This search looks for the share of Si replaced by Sb at which the lattice parameter a of Si2GeC (R3m) hits 3.5936 Å to within 0.0200 Å, using LDA as implemented in CP2K. Only 0, 7.14, 12.5 and 25 % are available as settings for a run.

At 0 % the result is 3.3559 Å. Because the first run already used an extreme setting and its value was too low, the search can only move in one direction. We tried 12.5 % next, which gives 3.5502 Å. The last step went the right way but not far enough, so we go further, to 25 %. It gives 3.6507 Å. The search ends without a match. The target of 3.5936 Å lies between the results for 12.5 % and 25 %, which are neighbouring settings, but neither result is within the tolerance. The closer one is 12.5 %, with 3.5502 Å. A straight line between the two results reaches the target at about 17.9 %.